For Al4SbPS3 (P-6m2), the pressure is varied until the density reaches 3.20 g/cm³ within 0.02 g/cm³, with each run calculated by PBE in ABINIT 10.8.3. At settings other than 0, 2, 4 and 8 GPa, no runs could be done.

We start at 0 GPa, which gives 3.12 g/cm³. Up to this point the value was too low. It is known that pressure raises the density, so the search moved to 4 GPa and obtained 3.29 g/cm³. A linear estimate from the last two runs puts the target at about 1.9 GPa, so the next run is at 2 GPa, the nearest setting available. It gives 3.21 g/cm³. This is within the tolerance, so the search ended after three runs.

The table below lists all runs described above, in the order in which they were made.

| pressure (GPa) | density (g/cm³) |
|---|---|
| 0 | 3.12 |
| 4 | 3.29 |
| 2 | 3.21 |